### Adjusting pressure to reach a set lattice parameter c for GaIn2Se2S2 (P3m1)

Objective: a lattice parameter c of 12.4968 Å ± 0.0200 Å for GaIn2Se2S2 (P3m1), reached by adjusting the pressure. Method: r2SCAN+D3(BJ), run in GPAW 26.7.0. The search is confined to 0, 2, 4 and 8 GPa, since runs are possible at these settings only.

Starting at 0 GPa, the result is 12.9933 Å.

Status: the value is too high. It is known that pressure usually shortens the lattice parameters. Setting 2 GPa lies on the side this indicates, and its result is 12.7594 Å.

The last two runs, joined by a straight line, point to roughly 4.2 GPa. Run at 4 GPa: 12.6358 Å.

Fitting a straight line to the last two results puts the target near 6.2 GPa. A run at 8 GPa, the nearest available setting, yields 12.4947 Å.

This is within tolerance of the target, and the search ends.